### Locating a target density within a set of crystals of space group P-1

To find a crystal among 8 crystals of space group P-1 with a density of 2.4 g/cm³ (within 0.2 g/cm³), candidates were calculated one after another at the LDA level using VASP 6.6.1. For every candidate, the mean atomic mass was available beforehand and is given below.

```json
[
  {"candidate": "Ti", "mean atomic mass (u)": 47.87},
  {"candidate": "SiO2", "mean atomic mass (u)": 20.03},
  {"candidate": "Mg3Si4H2O12", "mean atomic mass (u)": 18.06},
  {"candidate": "Re", "mean atomic mass (u)": 186.21},
  {"candidate": "Zn", "mean atomic mass (u)": 65.38},
  {"candidate": "BN", "mean atomic mass (u)": 12.41},
  {"candidate": "Ge", "mean atomic mass (u)": 72.63},
  {"candidate": "BaH", "mean atomic mass (u)": 69.17}
]
```

Among crystals of space group P-1, a higher mean atomic mass has mostly gone with a higher density in earlier results, and the choice of candidates is guided by this.

The search starts with Re, which yields a density of 21.5 g/cm³.

As the result is too high, Mg3Si4H2O12 was taken next because of its lower mean atomic mass, 18.06 u, and it gives 2.9 g/cm³.

On a linear estimate, the target should be met at a mean atomic mass near 13.54 u. BN, with a mean atomic mass of 12.41 u, is the nearest of the remaining crystals and gives 2.4 g/cm³.

This matches the target of 2.4 g/cm³ within the tolerance, so this crystal is the one in question.